Volume per atom of SrCeO3 (P3m1) as a function of biaxial strain in the (0001) plane

This section describes a search for the biaxial strain in the (0001) plane that brings the volume per atom of SrCeO3 (P3m1) to 15.04 Å³, within 0.04 Å³. All runs use r2SCAN in the unnamed plane-wave code. Calculations are available only at the following settings: -4.5, -3, -1.5 and 0 %.

An initial calculation at 0 % yields 15.34 Å³. With the value too high, the relation that stretching a crystal usually gives it more volume determines the side on which to continue. The run at −1.5 % returns 15.13 Å³. The last step went in the right direction but not far enough, so the next run is made further on, at −3 %. It gives 14.91 Å³. For the neighbouring settings −3 % and −1.5 %, the calculated values enclose the target of 15.04 Å³. Neither is within the tolerance, so the search closes without a result. The closest value, 15.13 Å³, belongs to −1.5 %, and a linear estimate places the target near −2.1 %.

All runs discussed in this section are collected in the following table, ordered as they were made.

| strain (%) | volume per atom (Å³) |
|---|---|
| 0 | 15.34 |
| −1.5 | 15.13 |
| −3 | 14.91 |